Which of 12 crystals of space group P4/mmm has a maximum zone-centre phonon frequency without LO shift of 259.10 cm⁻¹, within 30.00 cm⁻¹? We calculate the maximum zone-centre phonon frequency without LO shift with PBEsol in VASP 6.6.1, one candidate after another. Earlier calculations give the mean nearest-neighbour distance of each candidate, as the following table lists.

```
candidate	mean nearest-neighbour distance (Å)
TiVCN	2.068
NaAgBr2	2.882
ZnAgH2	1.894
Mg2ZnPd	2.744
InAlN2	2.205
Sr2ZrTiO6	2.143
HfCo2Si	2.459
NbCo2Rh	2.596
SrZrSeO2	2.376
Ta2NbMo3	2.766
Al2TeS	2.760
BaSrBi6	3.534
```

Earlier results establish a rule that holds for crystals of space group P4/mmm: as the mean nearest-neighbour distance rises, the maximum zone-centre phonon frequency without LO shift mostly falls. This rule steers the search. For the first candidate, NaAgBr2, the calculation yields 178.97 cm⁻¹. We continue with Ta2NbMo3, whose mean nearest-neighbour distance is smaller at 2.766 Å, because the last result is too low. This yields 256.44 cm⁻¹. The result matches the target within the tolerance, which identifies this crystal as the one sought.